This run series determines the share of C replaced by Ge at which the transverse speed of sound of C (diamond) reaches 12.2 km/s, within 0.5 km/s. Each run is an LDA calculation in CP2K 2026.2. Calculations are restricted to the settings 0, 25, 50, 87.5 and 100 %.

At 50 %, the first run gives 5.2 km/s. The value is too low. One run is not enough to know which way to go. A second run at 0 % provides this. It gives 12.3 km/s. This value lies within the tolerance. The search is complete after two runs. The exact target of 12.2 km/s corresponds to about 0.7 %, interpolated from the runs.